Which of 16 crystals that contain selenium has a formation energy of −1.8265 eV/atom, within 0.0500 eV/atom? We answer this by calculating candidates one by one with r2SCAN in the unnamed plane-wave code. The candidates and their known mean atomic mass are these:

| candidate | mean atomic mass (u) |
|---|---|
| ScInSe2 (R3m) | 79.4 |
| LiAl2AgSe4 (I-4) | 60.6 |
| Ca5MgSe6 (Cm) | 58.2 |
| NaSc2AgTe2Se2 (P4/mmm) | 79.2 |
| Zn2SeS (Cm) | 60.4 |
| MgH2SeO5 (C2/c) | 20.6 |
| Li4SeSO8 (P-1) | 19.1 |
| Hg3SeS2 (P3m1) | 124.1 |
| MnPb3Te2Se2 (Pm) | 136.2 |
| CsSe2O6 (Fd-3m) | 43.0 |
| GaInSe2 (P4/mmm) | 85.6 |
| AlCd2AgSe4 (I-42m) | 84.4 |
| Zn3HgSe2S2 (P3m1) | 77.3 |
| LiTaSe3 (R3c) | 85.0 |
| CdCu2SnSe4 (I-42m) | 84.3 |
| GaPSe2S2 (C2) | 53.8 |

Since earlier results for crystals that contain selenium show that a higher mean atomic mass mostly goes with a higher formation energy, this trend serves as a guide in the search.

The search opens with Zn3HgSe2S2, whose formation energy is −0.7198 eV/atom. Since the result is too high, we move to Li4SeSO8, whose mean atomic mass of 19.1 u is lower. Its result is −1.8028 eV/atom. This is the crystal we wanted, and the search ended after two runs.